### Search for a target transverse speed of sound among crystals that contain antimony

Which of 11 crystals that contain antimony has a transverse speed of sound of 2.749 km/s, within 0.050 km/s? The transverse speed of sound is calculated for one candidate at a time with SevenNet-l3i5+D3(BJ) in SevenNet. Each candidate's mean atomic mass, known in advance, is given below.

| candidate | structure | mean atomic mass (u) |
|---|---|---|
| Hg3BiSbS2Cl8 | Cm | 85 |
| Sb2Te3 | R-3m | 125 |
| Al5Ga2InSb4As4 | P1 | 73 |
| Al3InSbAs3 | Cm | 68 |
| Ga3SbO6 | R3 | 43 |
| InAlSb2 | I-42d | 96 |
| AlIn2Sb3 | P3m1 | 104 |
| YPtSb | half-Heusler | 135 |
| Sr2Ca2BiSbO | I4mm | 86 |
| In4SbAs2P | Amm2 | 95 |
| CaMg2Sb2 | P-3m1 | 66 |

For crystals that contain antimony, earlier results indicate that the transverse speed of sound mostly falls as the mean atomic mass rises: a higher mean atomic mass usually means a lower transverse speed of sound. This informs the selection. In4SbAs2P is taken first and gives 1.891 km/s. To raise the result, Ga3SbO6, with a lower mean atomic mass of 43 u, is calculated next: 3.071 km/s. A straight line through the last two results puts the target at a mean atomic mass of about 57 u. Of those left, CaMg2Sb2 comes nearest (66 u) and gives 2.254 km/s. No untried candidate has a mean atomic mass between 43 u and 66 u, the interval in which the sought crystal is expected to lie according to the results so far and the rule guiding the search. The search therefore closed with Ga3SbO6 as the closest case, at 3.071 km/s.